**Finding the pressure that gives VCoSe4 (Cmmm) the volume per atom we want**

Suppose we want the volume per atom of VCoSe4 (Cmmm) to be 17.8 Å³, give or take 0.1 Å³. What pressure is needed? Calculations with LDA, using GPAW 26.7.0, will tell us. We are limited to a fixed set of settings here, namely 0, 2.5, 5, 7.5 and 10 GPa, so no other values can be chosen.

Starting at 0 GPa, we obtain 18.1 Å³. At the moment the value is too high. It helps to recall that pressure lowers the volume per atom. Following this, we choose 2.5 GPa, and the result is 17.7 Å³. That falls within the tolerance, and the search is complete.